### Setting the volume per atom of NaLiB2F8 (Amm2) through control of biaxial strain in the (010) plane

Calculations with PET-MAD-S 1.6 in UPET serve to establish the biaxial strain in the (010) plane at which NaLiB2F8 (Amm2) attains a volume per atom of 11.12 Å³, within 0.02 Å³. The available runs are restricted to the settings -1, -0.5, 0, +0.5 and +1 %.

The search starts at 0 %, where the result is 10.95 Å³.

As the current value is too low and stretching a crystal usually gives it more volume, the search moves to +1 %. The result there is 11.11 Å³.

The value is within the tolerance of the target, so the search stops here, after two runs in total.